We search 13 crystals that contain gallium for a band gap of 4.92 eV. The tolerance is 0.10 eV. Candidates are calculated one after the other with r2SCAN in VASP 6.6.1. Structural relaxation was done separately, with PBEsol.

For each candidate, the known mean atomic mass is given below.

| candidate | structure | mean atomic mass (u) |
|---|---|---|
| GaIn3P4 | R3m | 67.3 |
| Mn3GaCo3Pb | P4mm | 77.3 |
| GaNi | CsCl type | 64.2 |
| Al2Ga3Bi2As3 | R3m | 90.6 |
| Sc2AlGaCd2O8 | Pm | 38.5 |
| GaIn2P3 | Cm | 65.4 |
| Sc2AlGaO6 | R3 | 28.3 |
| La2TiGaO6 | P4/mmm | 49.1 |
| Ce3Ga | Cu3Au type | 122.5 |
| Ga4As2PN | Ama2 | 59.2 |
| Ga3Ni2 | P-3m1 | 65.3 |
| AlGaIn2P4 | R3m | 56.3 |
| Y2Sc2GaInN6 | C2 | 44.7 |

This trend holds for crystals that contain gallium in earlier results: a higher mean atomic mass mostly means a smaller band gap. It guides the next choice.

For Ga3Ni2, the first candidate, the band gap is 0.00 eV.

Below the target, the search moves to a lower mean atomic mass and takes Sc2AlGaO6 (28.3 u). This gives 4.99 eV.

The result is close enough to 4.92 eV, so this is the crystal looked for.